This section determines, by PET-MAD-S 1.6 calculations in UPET 0.3.1, the biaxial strain in the (0001) plane for which the volume per atom of Ti2W3CN4 (P3m1) is 9.956 Å³, within 0.010 Å³. Calculations can be carried out only at the following settings: -1.5, -1, -0.5 and 0 %.

The initial run is made at 0 % and gives 10.035 Å³.

At this stage the result was too high. It is known that stretching a crystal usually gives it more volume. Accordingly, the search moved to −1 %, where the calculated value was 9.875 Å³.

The straight line through the two most recent points crosses the target at about −0.49 %. A run at −0.5 %, the nearest available setting, gives 9.954 Å³.

This result lies within the tolerance, and the search ended.